Band gap of Cd4TeSeS2 (Cm) as a function of strain along [010] under uniaxial stress

The task is to find the strain along [010] under uniaxial stress at which Cd4TeSeS2 (Cm) has a band gap of 0.28 eV, within 0.01 eV. The runs use PBEsol in Quantum ESPRESSO. Runs can be made only at -1.5, 0, +1.5 and +3 %. Settings in between cannot be run.

The first run is at 0 %. It gives 0.36 eV. A second run is needed to find the direction, since the value is too high. At −1.5 % it gives 0.28 eV. That meets the tolerance, and the search stops after two runs.